Among 14 crystals that contain sodium, a crystal with a volume per atom of 11.261 Å³, within 1.000 Å³, was sought. Candidates were calculated one after another using r2SCAN in VASP. The candidates and their known mean atomic mass were as follows.

<table>
<tr><th>candidate</th><th>structure</th><th>mean atomic mass (u)</th></tr>
<tr><td>CsNaGe2Br6</td><td>Pm</td><td>78</td></tr>
<tr><td>NaAgO</td><td>I4/mmm</td><td>49</td></tr>
<tr><td>NaLaZrHfO6</td><td>I-4</td><td>53</td></tr>
<tr><td>NaCuTe2H2</td><td>Pccm</td><td>57</td></tr>
<tr><td>NaLiNb2Se6</td><td>Amm2</td><td>69</td></tr>
<tr><td>NaRhO2</td><td>R-3m</td><td>39</td></tr>
<tr><td>NaPbSb</td><td>P4/nmm</td><td>117</td></tr>
<tr><td>NaAlF4</td><td>Cmcm</td><td>21</td></tr>
<tr><td>Na4Li8HgPb3</td><td>Pm-3m</td><td>61</td></tr>
<tr><td>CsNaSe</td><td>half-Heusler</td><td>78</td></tr>
<tr><td>NaAgCl2</td><td>P-3m1</td><td>50</td></tr>
<tr><td>NaVAgF6</td><td>F-43m</td><td>33</td></tr>
<tr><td>Cs2NaYCl6</td><td>Fm-3m</td><td>59</td></tr>
<tr><td>NaAg3Ge2S6</td><td>P1</td><td>57</td></tr>
</table>

The choice was guided by earlier results for crystals that contain sodium: in most of them, a higher mean atomic mass came with a larger volume per atom.

1. NaAgO was calculated first and gave 16.971 Å³.
2. The result was above the target, so the next candidate had a lower mean atomic mass. This was NaRhO2 (39 u), which gave 10.737 Å³.

With a result within the tolerance around the target of 11.261 Å³, this crystal was taken as the match after two runs.